## Ni2AgSn (Heusler): adjusting the biaxial strain in the (111) plane to reach a set density

Suppose we need Ni2AgSn (Heusler) with a density of 9.427 g/cm³, within 0.010 g/cm³. Which biaxial strain in the (111) plane achieves this? Calculations with PBE in VASP 6.6.1 will tell. Calculations are available only at the following settings: 0, +0.8, +1.6 and +2.4 %.

We begin at 0 % and obtain 9.623 g/cm³. Recall that stretching a crystal usually lowers its density. The value so far being too high, the next run takes +0.8 %, and the result is 9.527 g/cm³. The linear estimate from the last two runs is about +1.63 %. Taking the nearest setting, +1.6 %, we find 9.428 g/cm³. Here the result meets the target within the tolerance, and the search is complete after three runs.